Among 10 crystals of space group P-6m2 that contain nitrogen, we searched for one with a mean nearest-neighbour distance of 1.927 Å, within 0.020 Å, calculating the mean nearest-neighbour distance with r2SCAN+rVV10 in the unnamed plane-wave code for one candidate at a time.

Each candidate is listed below together with its known mean atomic mass.

<table>
<tr><th>candidate</th><th>mean atomic mass (u)</th></tr>
<tr><td>B2AsN</td><td>28</td></tr>
<tr><td>BN</td><td>12</td></tr>
<tr><td>GaN</td><td>42</td></tr>
<tr><td>Ga2NCl</td><td>47</td></tr>
<tr><td>B2SbN</td><td>39</td></tr>
<tr><td>In2BrN</td><td>81</td></tr>
<tr><td>ZnSiN2</td><td>30</td></tr>
<tr><td>ZnSnN2</td><td>53</td></tr>
<tr><td>CdSiN2</td><td>42</td></tr>
<tr><td>B2PN</td><td>17</td></tr>
</table>

Candidates were chosen according to earlier findings for crystals of space group P-6m2 that contain nitrogen, in which a higher mean atomic mass mostly accompanied a larger mean nearest-neighbour distance.

For B2AsN, calculated first, the mean nearest-neighbour distance came out as 1.750 Å. To raise the result, we selected B2SbN, whose mean atomic mass of 39 u was higher, and obtained 1.922 Å. The candidate B2SbN met the target of 1.927 Å with 1.922 Å, after two runs.